Finding the pressure at which CaSn2PbO6 (Pmm2) attains a chosen lattice parameter a

This section concerns the pressure needed for the lattice parameter a of CaSn2PbO6 (Pmm2) to reach 4.034 Å, within a tolerance of 0.005 Å. I ran r2SCAN calculations in VASP at successive settings. Calculations can be carried out only at the following settings: 0, 3, 6 and 12 GPa.

I began at 0 GPa and obtained 4.044 Å. The value obtained so far was too high. Since pressure usually shortens the lattice parameters, I chose 6 GPa as the next setting, which gave 4.000 Å.

With the target enclosed by the runs at 0 GPa and 6 GPa, the next calculation used 3 GPa and yielded 4.021 Å. Neither 0 GPa nor 3 GPa brought the result within the tolerance, although these adjacent settings bracket the target of 4.034 Å. The best of the two is 0 GPa, at 4.044 Å. By linear interpolation, the target would be met at approximately 1.3 GPa.